Search over share of Si replaced by Ge for a target lattice parameter a in Si2N2O (Cmc2_1)

At which share of Si replaced by Ge does the lattice parameter a of Si2N2O (Cmc2_1) come to 8.96 Å, within 0.02 Å? Calculations with PBE in the unnamed plane-wave code are used to answer this. Runs are possible at 0, 25, 50, 75 and 100 % only, so the answer has to be one of these settings.

With the setting at 50 %, the first result is 9.23 Å. Since the value is above the target and a single run gives no direction, a second run follows at 75 %, giving 9.32 Å.

The wrong direction was taken, so 25 %, on the other side, is tried next. It yields 9.08 Å. Linear estimation from the last two runs gives about 0 %. At 0 %, the closest setting available, the result is 8.96 Å. That result lies close enough to 8.96 Å, so no further run is needed.

The complete set of runs, in the order in which they were made, is given in the table below.

```json
[
  {"share replaced (%)": 50, "a (Å)": 9.23},
  {"share replaced (%)": 75, "a (Å)": 9.32},
  {"share replaced (%)": 25, "a (Å)": 9.08},
  {"share replaced (%)": 0, "a (Å)": 8.96}
]
```